# Screening crystals of three elements for a target minimum direct gap

The search covers 12 crystals of three elements, and ends when a candidate with a minimum direct gap of 1.0 eV, within 0.2 eV, is found. Each HSE03 calculation is done in VASP 6.6.1. Before these calculations, the structures had been relaxed using r2SCAN.

The mean atomic mass of each candidate is already known and is listed below.

```
candidate  structure  mean atomic mass (u)
Ca3WO6           R-3                 40.01
Ge3Te2Se        C2/m                 92.01
NbInO4          P2/c                 45.29
AlH2F         P4/mmm                 12.00
ScPO4       I4_1/amd                 23.32
Al3SbAs2        P3m1                 58.76
LaNbO4         P-4m2                 49.30
K6Si2O7       P2_1/c                 26.85
Si2GeC         I-42d                 35.20
Hf3Si3N8          C2                 52.27
In5Sb3P2        Imm2                100.13
ZnGeAs2        I-42d                 71.96
```

Earlier results for crystals of three elements show that those with a higher mean atomic mass mostly have a smaller minimum direct gap, which guides the choice of candidate. AlH2F is tried first and gives 5.0 eV. The result exceeds the target, so a crystal with a higher mean atomic mass is needed. Al3SbAs2, with 58.76 u, gives 1.3 eV. A linear estimate from the last two results points to a mean atomic mass of roughly 62.55 u. The closest remaining candidate is ZnGeAs2, at 71.96 u, which gives 0.9 eV. This is the crystal being sought, so the search ends here.